At which strain along [100] under uniaxial stress does the volume per atom of Ba3Ti2SnO9 (Pmm2) come to 13.94 Å³, to within 0.01 Å³? We answer this question with SevenNet-0 calculations in SevenNet. The search is restricted to the settings at which runs can be performed, namely -0.8, 0, +0.8 and +1.6 %.

At 0 %, the initial run gives 13.90 Å³. As the value found so far is too low and stretching a crystal usually gives it more volume, the search continues with +0.8 %. The result at this setting is 13.94 Å³. This value is close enough to 13.94 Å³, and the search is complete after two runs.